# Finding the biaxial strain in the (0001) plane at which Ni2Ge (P6_3/mmc) reaches a target density

I search for the biaxial strain in the (0001) plane that brings the density of Ni2Ge (P6_3/mmc) to 9.011 g/cm³ ± 0.020 g/cm³, calculating with PBE in VASP. The settings I can compute are limited to -2, -1, 0, +1 and +2 %.

My first run is at 0 %. It gives 8.802 g/cm³.
Result so far: too low. It is known that stretching a crystal usually lowers its density, which points to -1 %. That run gives 8.914 g/cm³.
Fitting a straight line to the last two runs, I expect the target near -1.9 %. The run at -2 %, the nearest option, gives 9.019 g/cm³.
The value is close enough to 9.011 g/cm³, so I end the search after three runs.